For La2YAl3O9 (Cmmm), the biaxial strain in the (001) plane is sought at which the minimum direct gap comes to 3.11 eV (within 0.01 eV). Calculations with PBEsol in VASP were used for this. Only a fixed set of settings can be used for the runs, namely 0, +0.8, +1.6 and +2.4 %.

At 0 %, a value of 3.42 eV is obtained. +0.8 % was taken next, giving 3.32 eV. This follows because the first run, made at an extreme setting, was too high, so only settings on one side were left. A straight line through the last two runs reaches the target at about +2.48 %. The nearest available setting is +2.4 %, which gives 3.12 eV. The target of 3.11 eV is thus met within tolerance, and the search stops here.